Finding a crystal with a target maximum zone-centre phonon frequency without LO shift among crystals that contain phosphorus

The task is to find, among 11 crystals that contain phosphorus, a crystal with a maximum zone-centre phonon frequency without LO shift of 247.44 cm⁻¹ within 20.00 cm⁻¹. We calculate one candidate after another with PET-OMat-S, using UPET 0.3.1. Each candidate's mean nearest-neighbour distance is known from earlier calculations. The values are as follows.

| candidate | structure | mean nearest-neighbour distance (Å) |
|---|---|---|
| Al3GaB2P6 | P31m | 2.152 |
| In3BSbP3 | P3m1 | 2.452 |
| In3Sb2P | Imm2 | 2.685 |
| AlIn3P4 | Cm | 2.479 |
| Al2PN | Pmc2_1 | 2.038 |
| TaNb3P4 | C2 | 2.543 |
| Cu2SiAsP | P4mm | 2.486 |
| In3BP4 | P-43m | 2.244 |
| MnCoP2 | Pmn2_1 | 2.233 |
| Ba2AlPSe6 | P4/mmm | 2.729 |
| Zn2GeAsP | P4mm | 2.537 |

To choose the next candidate, I rely on earlier results for crystals that contain phosphorus: those with a larger mean nearest-neighbour distance mostly have a lower maximum zone-centre phonon frequency without LO shift.

We start with In3BP4, whose maximum zone-centre phonon frequency without LO shift comes out at 536.11 cm⁻¹.

This is above the target, so we pick a crystal with a larger mean nearest-neighbour distance next: In3Sb2P, with a mean nearest-neighbour distance of 2.685 Å. It gives 285.19 cm⁻¹.

To bring the result down, we look for a crystal with a larger mean nearest-neighbour distance. Ba2AlPSe6, at 2.729 Å, gives 234.24 cm⁻¹.

The result falls within the tolerance, so this is the crystal the search is after.